### Si2GeSn (P-4m2): the biaxial strain in the (001) plane required for a given volume per atom

For Si2GeSn (P-4m2), the biaxial strain in the (001) plane was sought at which the volume per atom equals 24.60 Å³, within 0.02 Å³. The answer was obtained from PBE calculations in GPAW. Calculations are restricted to the settings -1.5, -1, -0.5 and 0 %, and no others can be run.

At −0.5 %, the first run gave 24.75 Å³. The run so far gave a value that is too high, and stretching a crystal usually gives it more volume. This points towards −1.5 %, which was run next and gave 24.44 Å³. From a straight line through the last two runs, the target is expected at about −0.98 %. The closest available setting is −1 %, and it gave 24.59 Å³. With this result the target of 24.60 Å³ is reached within the tolerance, and the search was ended after three runs.